Here we search for the pressure that gives LuYAl2O6 (I-42m) a volume per atom of 9.87 Å³, within 0.04 Å³. Each run is a calculation with PBE in VASP. Only the settings 0, 5, 10, 15 and 20 GPa can be used for the runs, so we have to pick from this list.

The calculation at 10 GPa comes first and gives 9.67 Å³. Our result is too low, so we need to move the setting. We know that pressure lowers the volume per atom. That points us to 5 GPa, which gives 9.89 Å³. That is close enough to the target of 9.87 Å³, so the search stops here after two runs.